Finding the strain along [001] under uniaxial stress that gives HfTi3O8 (C2/m) a chosen volume per atom

The task is to find the strain along [001] under uniaxial stress at which the volume per atom of HfTi3O8 (C2/m) reaches 11.132 Å³, within 0.005 Å³. Calculations with PET-OMat-S in UPET 0.3.1 answer it. Settings are fixed in advance. They are -1.6, -0.8, 0, +0.8 and +1.6 %, and runs are possible at these only.

At 0 %, the first calculation gives 11.181 Å³.

The value so far is too high. It is known that stretching a crystal usually gives it more volume. The next setting is therefore -1.6 %. It gives 11.130 Å³.

This is within the tolerance. The search ends.

Interpolated between the runs, the value would be exactly 11.132 Å³ at about -1.537 %.